Which strain along [11-20] under uniaxial stress brings the uniaxial stress of K2SnAs2S6 (P-3) to 0.384 GPa within 0.080 GPa? Runs with PET-OMat-S in UPET answer this. We can only run the calculations at -1.5, -0.75, +0.75 and +1.5 %.

Starting at +1.5 % yields 0.795 GPa.

So far the result is too high. We know that more stretching needs more tensile stress. This points to +0.75 %, which gives 0.400 GPa. This lies within the tolerance of the target. The search took two runs.